Finding the biaxial strain in the (0001) plane at which Cs4TaBiCl12 (R-3m) reaches a target minimum direct gap

This section asks which biaxial strain in the (0001) plane gives Cs4TaBiCl12 (R-3m) a minimum direct gap of 3.13 eV, within 0.01 eV, and answers it with PBE0@PBE calculations in GPAW. All structures used here had first been relaxed with PBE. Calculations can be done at -1, -0.5, 0, +0.5 and +1 % and at no other setting.

The search begins at −1 %, with a result of 3.05 eV. A value that is too low at the outermost setting leaves a single direction open. The search therefore continues with −0.5 % and obtains 3.07 eV. The last two runs, joined by a straight line, point to about +1.00 %. At +1 %, the nearest setting available, the result is 3.13 eV. That meets the target: at +1 % the value is 3.13 eV, after three runs.